For Al5AsP4 (I-4) I look for the strain along [001] under uniaxial stress at which the volume per atom comes to 21.19 Å³, within 0.02 Å³, using r2SCAN calculations in GPAW. For this question I work with the settings -2.4, -1.2, 0, +1.2 and +2.4 % only, because those are the ones at which a run can be done.

My first calculation is at 0 %. It gives 21.02 Å³. Since the value is too low and stretching a crystal usually gives it more volume, I shift to +1.2 %. The result there is 21.11 Å³.

If the value changed linearly, the target would be reached at about +2.3 %. The closest available setting is +2.4 %. It gives 21.20 Å³. So the target is met at +2.4 %, with 21.20 Å³, after three runs.